**Finding a crystal with a set elastic constant C11 among crystals of four elements**

Among 11 crystals of four elements, the aim was an elastic constant C11 of 86.1 GPa to within 10.0 GPa. Each candidate was calculated in turn with PET-OMat-S in UPET 0.3.1.

The volume per atom of each candidate was known from earlier calculations:

```
candidate   structure  volume per atom (Å³)
SrLaNi2S6       Fm-3m                19.003
Zr4Co4Sb3P      P-43m                18.037
Sc2AgAsSe2      I-4m2                28.293
Zr2Si3GeN8       R-3m                10.566
SrZrPI            R3m                27.541
HfCrWN3          P3m1                10.219
CoNi2PtSi8       P4mm                13.872
LaAlBi2O6          R3                14.760
Zn6Te2SeS3       P3m1                23.805
CrCd2FePt2        R3m                20.586
TiNbV2N4         P3m1                11.206
```

We relied on a trend seen earlier for crystals of four elements, where those with a larger volume per atom mostly had a lower elastic constant C11.

The first candidate was CrCd2FePt2, with an elastic constant C11 of 122.2 GPa.

Too high: the next choice was Zn6Te2SeS3, whose volume per atom was larger at 23.805 Å³. The result was 91.3 GPa.

This was the crystal being looked for, and the search ended there.